# Selecting from crystals that contain boron by band gap

The task is to find, among 10 crystals that contain boron, a crystal with a band gap of 0.55 eV within 0.01 eV. We use mBJ in VASP and treat the candidates one by one. We take the crystal structures from relaxations carried out beforehand with PBE+D3(BJ).

The table below gives the known mean atomic mass of each candidate.

| candidate | structure | mean atomic mass (u) |
|---|---|---|
| AlGa3B4P4N4 | P-6m2 | 29 |
| Al3GaB4As4N4 | P-6m2 | 34 |
| AlGaB2As2N2 | Pmm2 | 37 |
| Al4B4AsP3N4 | P-6m2 | 23 |
| AlBAsN | P-6m2 | 32 |
| GaBAsN | P-6m2 | 42 |
| AlBSbN | P-6m2 | 43 |
| Al2B2AsPN2 | Pmm2 | 26 |
| AlGa3B4As4N4 | P-6m2 | 40 |
| AlBPN | P-6m2 | 21 |

The choice of the next candidate follows a trend seen in earlier results for crystals that contain boron: a higher mean atomic mass mostly comes with a smaller band gap.

1. The search starts with Al3GaB4As4N4. Its band gap is 0.25 eV.
2. This result is too low, so we turn to a crystal with a lower mean atomic mass: AlBPN, whose mean atomic mass is 21 u. It gives 0.55 eV.

With this crystal the search reaches its goal. It takes two runs in all.